**Choosing the strain along [111] under uniaxial stress that gives Mg3ZnO4 (Pm-3m) a wanted density**

This search concerns Mg3ZnO4 (Pm-3m) and its density. The target is 4.49 g/cm³, with a tolerance of 0.01 g/cm³. The setting to vary is the strain along [111] under uniaxial stress, and the runs use rigid-ion Morse in LAMMPS 22 Jul 2025. We can run calculations at the following settings only: -1.2, 0, +1.2 and +2.4 %.

The first run is at 0 %. It gives 4.46 g/cm³.

At this point the value is too low. The relevant fact is that stretching a crystal usually lowers its density. This points to -1.2 % as the next setting. The run gives 4.49 g/cm³. That meets the target of 4.49 g/cm³. No further runs are needed.